The aim is to find the biaxial strain in the (001) plane that brings the density of ZrHf4N5 (I4/mmm) to 12.71 g/cm³ within 0.04 g/cm³. We calculate this with r2SCAN in VASP. We compute this quantity only at -2, -1, 0, +1 and +2 %.

The first run, at 0 %, gives 12.53 g/cm³. With the current value too low, we turn to −2 %, because stretching a crystal usually lowers its density. This run yields 12.93 g/cm³. The straight line through the two most recent points crosses the target at roughly −0.9 %. Running at −1 %, as close as the settings allow, gives 12.73 g/cm³. This result lies within the tolerance, and the search ends.